The shear strain between [010] and [001] that gives Sc2InN3 (C2/m) a chosen band gap

For Sc2InN3 (C2/m), the aim is to locate the shear strain between [010] and [001] at which the band gap equals 3.068 eV within 0.010 eV. The runs below were done with GLLB-SC in GPAW. All structures were first relaxed with PBEsol, and the properties were then calculated on those geometries. Calculations for this entry are available only at 0, +1.8, +3.6 and +5.4 %.

At 0 %, the starting point, the calculation yields 3.268 eV. Too high at the extreme setting, so the next run moves inward. At +1.8 % the result is 3.256 eV.

Since the target has not yet been reached, the search continues in the same direction to +3.6 %, where the result is 3.163 eV. A linear estimate from the last two results puts the target near +5.4 %, so the next run is at +5.4 %, the closest setting available, and gives 3.066 eV. This result lies within the tolerance, and the search ends.